# Target band gap among crystals that contain oxygen

Which of 10 crystals that contain oxygen has a band gap of 5.7 eV, within 0.2 eV? The band gap is calculated with PBE+D3(BJ) in VASP 6.6.1, one candidate at a time. Structures: relaxed with PBEsol before these calculations. Each candidate's mean atomic mass is known beforehand and given below.

| candidate | mean atomic mass (u) |
|---|---|
| Mg5CdO6 (Cm) | 27.49 |
| Cd2SnO4 (Pbam) | 58.22 |
| ZnCd2O3 (P-3m1) | 56.37 |
| LaAlO3 (R-3c) | 42.78 |
| SiO2 (I-42d) | 20.03 |
| La2SO2 (P-3m1) | 68.38 |
| SnO2 (P6_222) | 50.24 |
| RbCeSeO (Pmm2) | 80.14 |
| MgSnO3 (Cm) | 38.20 |
| Mg2ZnCdO4 (Pmm2) | 36.30 |

Guide: for crystals that contain oxygen, earlier results show a smaller band gap mostly where the mean atomic mass is higher. Start with Mg5CdO6: 2.2 eV. Below the target, so a lower mean atomic mass is needed: SiO2, at 20.03 u, gives 5.8 eV. So this crystal is the one sought.